Target: a volume per atom of 9.181 Å³, within 0.500 Å³. The candidates are 14 crystals that contain boron. Their volume per atom is calculated one by one with PET-OMat-S in UPET 0.3.1. Known values of the mean atomic mass for the candidates are these.

| candidate | structure | mean atomic mass (u) |
|---|---|---|
| Zr2CrB2 | P4/mbm | 51.21 |
| B3BiAs2 | P3m1 | 65.21 |
| AlIn2BN4 | Cm | 40.43 |
| GaB2Sb3 | P3m1 | 76.10 |
| Na3BSe2S | Cc | 38.54 |
| B3P2N | P3m1 | 18.06 |
| Al2B3As5 | R3m | 46.10 |
| Al2B3N5 | Cm | 15.64 |
| Al3BAs2P2 | Fmm2 | 37.94 |
| Fe5B2P | I4/mcm | 41.48 |
| GaBAs2 | P-4m2 | 57.59 |
| B6Sb5As | P3m1 | 62.38 |
| BAs | rock salt | 42.87 |
| CrRuB8 | P2/m | 23.95 |

The candidates are crystals that contain boron. For such crystals that contain boron, earlier results link a higher mean atomic mass with a larger volume per atom in most cases. The choice relies on this link.

A first calculation for GaB2Sb3 gives 21.812 Å³.

The result is above the target. So a crystal with a lower mean atomic mass comes next: Na3BSe2S, at 38.54 u. It yields 23.630 Å³.

The value for Na3BSe2S lies further off than before. Other things besides the mean atomic mass matter. The search proceeds. We are above the target, so a crystal with a lower mean atomic mass comes next. For B3P2N, with 18.06 u, the value is 9.829 Å³.

A linear estimate from the last two results points to a mean atomic mass near 17.10 u. The closest candidate left is Al2B3N5, with 15.64 u. Its result is 8.908 Å³.

Al2B3N5 reaches the target of 9.181 Å³ with 8.908 Å³. That took four runs.